The aim is to find, among 10 crystals that contain hafnium, a crystal whose transverse speed of sound is 2.68 km/s within 0.10 km/s. We calculate one candidate after another, using PBEsol in VASP 6.6.1. For every candidate we already know the mean atomic mass, given in the following table.

```
candidate         mean atomic mass (u)
HfTi3N4 (Pm-3m)                   47.3
Hf2TaC2N (P-3m1)                  96.0
HfAl2 (P6/mmm)                    77.5
HfTiN2 (P-6m2)                    63.6
HfSi5N8 (R-3m)                    30.8
HfC (rock salt)                   95.3
HfSiC2 (P-4m2)                    57.6
HfCo2Si (P4/mmm)                  81.1
HfZn3 (Fm-3m)                     93.7
HfZn (CsCl type)                 121.9
```

Earlier results for crystals that contain hafnium show that those with a higher mean atomic mass mostly have a lower transverse speed of sound, and we use this to guide the choice. HfTiN2 goes first, with a transverse speed of sound of 3.97 km/s. Too high, so we move to a higher mean atomic mass and try HfZn3 (93.7 u). Its result is 1.81 km/s. From the last two results, a straight line reaches the target at a mean atomic mass of about 81.6 u. We take HfCo2Si (81.1 u), the nearest remaining candidate, and get 2.73 km/s. Its value matches the target of 2.68 km/s within the tolerance, so this is the crystal the search was meant to find.